# Search among crystals that contain germanium for a crystal with the wanted band gap

Runs with B3LYP in VASP 6.6.1 are made on 13 crystals that contain germanium, one candidate at a time, to find one with a band gap of 2.6 eV to within 0.2 eV. The crystal structures had been relaxed beforehand with PBEsol.

Below, for each candidate, is its mean atomic mass, which is known beforehand.

| candidate | structure | mean atomic mass (u) |
|---|---|---|
| GeSnO4 | Cmmm | 42.56 |
| Ge2SiN4 | R3m | 32.77 |
| GeO2 | P4_2/mnm | 34.88 |
| TiGeO4 | Pnc2 | 30.75 |
| TiGeO4 | Cmmm | 30.75 |
| Li2GeTeO6 | R3 | 31.01 |
| Si2GeN4 | Cc | 26.40 |
| MgSc2GeO6 | P4/mmm | 28.28 |
| TiGe2SnO6 | P4mm | 40.78 |
| Zr2SiGeO8 | I-4 | 34.26 |
| Si3Ge2 | R3m | 45.90 |
| Si7Ge8Sn | P-4m2 | 56.02 |
| Y2MgGeO6 | P4/mmm | 37.07 |

Earlier results for crystals that contain germanium show that those with a higher mean atomic mass mostly have a smaller band gap, which guides the choice here. The first candidate is TiGeO4 (Pnc2), and its band gap comes out as 4.4 eV. As the result is above the target, the next candidate should have a higher mean atomic mass. TiGe2SnO6, at 40.78 u, comes out at 2.7 eV. That is the one. Two runs in all.